Task: find which of 12 crystals that contain scandium has a bulk modulus of 70 GPa, within 5 GPa. The bulk modulus is calculated for one candidate at a time, with PET-OMat-S in UPET. Earlier calculations give the mean nearest-neighbour distance of each candidate:

| candidate | structure | mean nearest-neighbour distance (Å) |
|---|---|---|
| ScTlAg2S4 | I-4 | 2.51 |
| LuScFe4O8 | C2/m | 1.99 |
| ScMn2S3 | Immm | 2.58 |
| ScPdSb | half-Heusler | 2.76 |
| Sc2AlN3 | C2/c | 2.14 |
| Y6ScInN8 | P2/m | 2.40 |
| Sc2Al2InN5 | R3m | 2.16 |
| Y2Sc3AlN6 | Pmmm | 2.26 |
| Sc2FeNiO6 | R3 | 2.01 |
| ScFeRh | Imma | 2.61 |
| Y3Sc3FeP2 | Amm2 | 2.76 |
| ScAlP2 | R3m | 2.43 |

The choice follows a trend seen in earlier results. For crystals that contain scandium, those with a larger mean nearest-neighbour distance mostly have a lower bulk modulus. The first run is on Sc2FeNiO6. It gives 152 GPa. Too high, so we look for a larger mean nearest-neighbour distance. ScAlP2 has 2.43 Å. It gives 67 GPa. This crystal fits the target 70 GPa. The search ends here, after two runs.